**Pressure required for a given change in volume per atom in Zn3GeO4 (Cm)**

At what pressure does the change in volume per atom of Zn3GeO4 (Cm) come to -5.23 %, within 0.30 %? Calculations with PET-OMat-S in UPET 0.3.1 answer this. The computed data cover only the settings 2, 4, 6 and 8 GPa.

The search starts at 6 GPa, with -7.33 %. To learn which way raises the value, which is too low, a second run at 2 GPa follows, with -2.98 %. By a straight line through the two latest runs, the target lies at about 4.1 GPa, so 4 GPa is next, giving -5.35 %. The target of -5.23 % is thus met within the tolerance.